**Adjustment of pressure for a prescribed maximum zone-centre phonon frequency without LO shift of MgZnAsF (P3m1)**

For MgZnAsF (P3m1), the pressure is to be found at which the maximum zone-centre phonon frequency without LO shift equals 409.76 cm⁻¹ to within 1.00 cm⁻¹. The question is answered by calculations with PBEsol, using VASP. No settings other than 0, 2, 4 and 6 GPa were considered in the calculations.

At 0 GPa, the first run yields 400.74 cm⁻¹. A value that was too low was obtained in the first run, which used one of the two extreme settings. The remaining candidates all lay on one side, and 4 GPa was taken next. The result was 419.35 cm⁻¹.

A linear estimate through the last two results gives about 1.9 GPa. The closest available setting, 2 GPa, is used next and yields 410.25 cm⁻¹. The target 409.76 cm⁻¹ is thereby reached within the tolerance, and no further runs were made.

For reference, all runs are collected below in the order in which they were performed.

| pressure (GPa) | max. phonon at Γ, no LO shift (cm⁻¹) |
|---|---|
| 0 | 400.74 |
| 4 | 419.35 |
| 2 | 410.25 |